To find which of 12 films with (100) faces reaches an ionisation energy of 4.7 eV within 0.1 eV, the candidates are calculated one after another with VASP at the PBE level. For each of the candidates, the band gap has already been calculated in earlier work, and these values are collected in the table below.

```json
[
  {"candidate": "GeO2(100)", "crystal structure": "rutile", "film": "4.5 Å", "band gap (eV)": 2.5},
  {"candidate": "SiO2(100)", "crystal structure": "P4_32_12", "film": "7.6 Å", "band gap (eV)": 5.5},
  {"candidate": "Si3Ge2(100)", "crystal structure": "C2/m", "film": "11.4 Å, H-capped", "band gap (eV)": 1.1},
  {"candidate": "TiGeO4(100)", "crystal structure": "Cmmm", "film": "16.2 Å", "band gap (eV)": 1.2},
  {"candidate": "TiSiO4(100)", "crystal structure": "Cmmm", "film": "9.5 Å", "band gap (eV)": 0.7},
  {"candidate": "GaInN2(100)", "crystal structure": "Pmn2_1", "film": "10.2 Å", "band gap (eV)": 0.8},
  {"candidate": "MgTa2O6(100)", "crystal structure": "P4_2/mnm", "film": "7.2 Å", "band gap (eV)": 3.1},
  {"candidate": "In5Sb3As2(100)", "crystal structure": "I-4m2", "film": "6.9 Å", "band gap (eV)": 0.3},
  {"candidate": "TiBrCl(100)", "crystal structure": "P4/nmm", "film": "4.6 Å", "band gap (eV)": 0.3},
  {"candidate": "HfO2(100)", "crystal structure": "P4_2/nmc", "film": "16.2 Å", "band gap (eV)": 3.7},
  {"candidate": "SnO2(100)", "crystal structure": "Pbcn", "film": "9.6 Å", "band gap (eV)": 1.0},
  {"candidate": "Ga2In3As2P3(100)", "crystal structure": "Imm2", "film": "4.1 Å", "band gap (eV)": 1.2}
]
```

Earlier results for films with (100) faces show that those with a larger band gap mostly have a higher ionisation energy, and this trend guided the choice of candidates.

Calculated first, GeO2(100) has an ionisation energy of 8.6 eV. As the result exceeds the target, the search turns to a crystal with a smaller band gap, namely In5Sb3As2(100) (0.3 eV), and obtains 4.6 eV. This crystal is therefore the one that was sought, and the search ended there.